### Finding the pressure at which Sc2Ga2InN5 (R3m) reaches a target lattice parameter c

At which pressure does the lattice parameter c of Sc2Ga2InN5 (R3m) reach 37.843 Å, within 0.020 Å? I answer this with MACE-MPA-0 calculations in MACE 0.3.16. Available settings: 0, 1.5, 3 and 6 GPa. Calculations at other settings are not possible.

I start at 0 GPa and obtain 38.248 Å. Result so far: too high. It is known that pressure usually shortens the lattice parameters, which points to 3 GPa. That run gives 38.041 Å. The linear estimate from the last two runs is about 5.9 GPa. I run the closest setting, 6 GPa, and get 37.852 Å. The value is close enough to 37.843 Å, so I end the search after three runs.

I summarise all of these runs in the following table, in the order made.

```
pressure (GPa)   c (Å)
0               38.248
3               38.041
6               37.852
```